Task: find which of 11 crystals of four elements has a band gap of 2.185 eV, within 0.100 eV. The band gap is calculated for one candidate at a time, with HSEsol in VASP. The crystal structures were relaxed beforehand with LDA.

Known mean atomic mass for all candidates:

```json
[
  {"candidate": "NaLaTi2O6", "structure": "Pmm2", "mean atomic mass (u)": 35},
  {"candidate": "GaInBiAs", "structure": "P3m1", "mean atomic mass (u)": 117},
  {"candidate": "Al3Ga3Sb5As", "structure": "P3m1", "mean atomic mass (u)": 81},
  {"candidate": "RbNaPb2F6", "structure": "P4/mmm", "mean atomic mass (u)": 64},
  {"candidate": "Cd6Te2SeS3", "structure": "P3m1", "mean atomic mass (u)": 92},
  {"candidate": "RbNaPb2Cl6", "structure": "P4/mmm", "mean atomic mass (u)": 74},
  {"candidate": "RbNaPb2Br6", "structure": "P4/mmm", "mean atomic mass (u)": 100},
  {"candidate": "Sc2ZnSe2S2", "structure": "Cmm2", "mean atomic mass (u)": 54},
  {"candidate": "ZnIn2Se2S2", "structure": "Cmm2", "mean atomic mass (u)": 74},
  {"candidate": "RbNaPb2I6", "structure": "P4/mmm", "mean atomic mass (u)": 128},
  {"candidate": "Ba2TaBiO6", "structure": "P4/mmm", "mean atomic mass (u)": 76}
]
```

Guide for the choice: among crystals of four elements, a higher mean atomic mass has mostly come with a smaller band gap in earlier results. First candidate: RbNaPb2F6. Its band gap is 3.801 eV. Above target. Next candidate: RbNaPb2Br6, whose mean atomic mass is higher at 100 u. Result: 1.728 eV. A linear estimate puts the target at about 92 u in mean atomic mass. The nearest candidate left is Cd6Te2SeS3, with 92 u. Result: 0.810 eV. The run on Cd6Te2SeS3 did not follow the mean atomic mass trend. The result moved away from the target. The search goes on. To bring the value up, we pick a crystal whose mean atomic mass is lower: RbNaPb2Cl6, at 74 u. The result is 2.227 eV. This crystal fits the target 2.185 eV. The search ends here, after four runs.